Finding the strain along [110] under uniaxial stress that gives LiLaAg2 (P4/mmm) the wanted mean nearest-neighbour distance

We look for the strain along [110] under uniaxial stress that brings the mean nearest-neighbour distance of LiLaAg2 (P4/mmm) to 3.1308 Å, to within 0.0004 Å, calculating with PW91 in SIESTA. Calculations were possible only at -1.6, -0.8, 0, +0.8 and +1.6 %.

At 0 %, the first calculation gives 3.1324 Å. The value so far is too high. Since stretching a crystal usually moves its atoms apart, the next setting should lie on the side that corrects this, so we try -0.8 %, which gives 3.1308 Å. Since the result now agrees with the target within the tolerance, no further runs are needed.